### Finding a crystal with a specified volume per atom among crystals that contain iodine

The search is for a crystal among 12 crystals that contain iodine whose volume per atom is 12.471 Å³ within 0.700 Å³. Calculations with PBE+D3(BJ) in CP2K are done for one candidate at a time. The known values of mean atomic mass for all candidates are given in the following table.

| candidate | structure | mean atomic mass (u) |
|---|---|---|
| MgInS2I | P2/m | 66.03 |
| RbPb2I5 | I4/mcm | 141.80 |
| LaIO | P4/nmm | 93.94 |
| Cs2AgSbI6 | P4/mmm | 125.69 |
| CsCdIF2 | Pmmm | 82.04 |
| BaHI | P4/nmm | 88.41 |
| ZnPbAsI | Pmm2 | 118.60 |
| Cs5RbI6 | P-3m1 | 125.95 |
| RbGeIBr2 | P4/mmm | 88.96 |
| As2P5I3 | Cm | 68.54 |
| Ca4BiI5 | I4/mmm | 100.38 |
| LiIO4 | I4_1/a | 32.97 |

The choice was guided by a trend seen in earlier results for crystals that contain iodine: a higher mean atomic mass mostly comes with a larger volume per atom.

For RbGeIBr2, taken as the first candidate, 35.380 Å³ is obtained. This is too high, so a crystal with a lower mean atomic mass is taken next: LiIO4, with a mean atomic mass of 32.97 u. It gives 12.559 Å³. The result lies within tolerance, so this is the crystal being searched for.